# Locating a target band gap among crystals of space group Imm2 that contain chlorine

Among 8 crystals of space group Imm2 that contain chlorine, the one with a band gap of 1.97 eV, within 0.07 eV, was sought. The band gap was calculated for one candidate at a time at the PBE level with GPAW 26.7.0. Prior to these calculations, all structures were relaxed at the PBEsol level. For each candidate, the mean atomic mass is already known and is given in the table below.

| candidate | mean atomic mass (u) |
|---|---|
| K2OsBr2Cl4 | 63.3 |
| Au4Br3Cl | 132.9 |
| Cs2TiBr2Cl4 | 68.4 |
| Ag5IBrCl3 | 85.3 |
| Ga3Fe3N4Cl4 | 41.0 |
| Rb2TiBr2Cl4 | 57.8 |
| Au4BrCl3 | 121.8 |
| K2TiBr2Cl4 | 47.5 |

The choice of the next candidate was based on earlier results for crystals of space group Imm2 that contain chlorine, according to which a higher mean atomic mass is mostly accompanied by a larger band gap.

The calculation for Ga3Fe3N4Cl4, chosen as the first candidate, yielded 0.00 eV. This result is too low, so a crystal with a higher mean atomic mass was chosen next: Au4BrCl3, whose mean atomic mass is 121.8 u. It gave 1.87 eV. A straight line through the last two results put the target at a mean atomic mass of about 126.1 u. Of the candidates left, Au4Br3Cl came nearest, at 132.9 u, and gave 1.93 eV. Agreement within the tolerance was thereby obtained, and the search among the crystals was ended after three runs.